Question: for which biaxial strain in the (001) plane is the volume per atom of GaP (zinc blende) equal to 19.65 Å³, within 0.02 Å³? I settle it with calculations at the LDA level in SIESTA. For the calculations, I am limited to -1, -0.5, 0, +0.5 and +1 %.

My first calculation is at 0 %, and the result is 19.87 Å³.

So far the value is too high. From physics, stretching a crystal usually gives it more volume. I therefore continue with −1 %, and the result is 19.65 Å³. This satisfies the tolerance, so no further run is needed.